The task: find the shear strain between [001] and [110] at which MgS (rock salt) has a band gap of 2.660 eV, give or take 0.010 eV. Calculations with PBE, run in VASP, will answer it. For this question, the allowed settings are 0, +1.8, +3.6 and +5.4 %. A run at any other setting is not possible.

The first calculation, at 0 %, gives 2.750 eV. The first run already used a setting at the end of the range, and its value came out too high. That leaves only the settings on one side of it, so the next run uses +1.8 %. It gives 2.664 eV. That is within the tolerance of the target, so the search is finished.